Which biaxial strain in the (100) plane gives Pb2SeS (P4/mmm) a mean nearest-neighbour distance of 2.9808 Å, within 0.0020 Å? We address this with PBEsol calculations in VASP 6.6.1. Calculations are available only at -0.75, 0, +0.75 and +1.5 %.

Our first run uses 0 % and returns 3.0021 Å.

The current result is too high. It is known that stretching a crystal usually moves its atoms apart. This points to -0.75 %, which yields 2.9796 Å.

This agrees with the target within the tolerance, and the search ends.

The exact value 2.9808 Å corresponds to roughly -0.710 %, by interpolation between the runs.